The question is at which pressure the mean nearest-neighbour distance of AgInTe2 (P-4m2) reaches 2.775 Å, to within 0.002 Å. We answer it by calculation with PET-MAD-S 1.6 in UPET 0.3.1. The calculations are limited to a fixed set of settings, namely 0, 0.5, 1 and 1.5 GPa, and no values in between are available.

A first run at 0 GPa yields 2.797 Å.

The value so far is too high. Since pressure usually brings the atoms closer together, the next setting should lie on the side this indicates, and so we take 1 GPa, which gives 2.775 Å.

That lies within the tolerance of the target, so the search ends here.